ZnS (wurtzite): adjusting the isotropic strain to reach a set shortest interatomic distance

Using the unnamed code and PBE, we search for the isotropic strain at which ZnS (wurtzite) reaches a shortest interatomic distance of 2.357 Å within 0.006 Å. Calculations are available only at the following settings: -2.37, 0, +1.38 and +2.93 %.

At +2.93 %, the first result is 2.424 Å.

The value so far is too high. Because stretching the lattice lengthens the bonds, the next setting should lie on the side this indicates, so we try +1.38 %. It gives 2.389 Å.

From a linear estimate based on the last two results, the target lies near 0.0 %. At 0 %, the closest setting, the result is 2.357 Å.

This is within the tolerance, so the search ends.

For reference, all runs from this exercise are collected here in the order they were carried out.

```
strain (%)  shortest distance (Å)
2.93                        2.424
1.38                        2.389
0                           2.357
```